For GaAs (zinc blende), which share of Ga replaced by B gives a mean nearest-neighbour distance of 2.512 Å within 0.020 Å? Calculations with PBE in SIESTA 5.4.2 answer this. The run grid is fixed at 0, 25, 50, 75 and 100 %. Points between these settings cannot be run.

Run 1 at 25 % gives 2.302 Å.

That is too low. One run does not show which way to go, so a second run is made at 0 %. It gives 2.506 Å.

The target was 2.512 Å. This result is within the tolerance, so the search stops.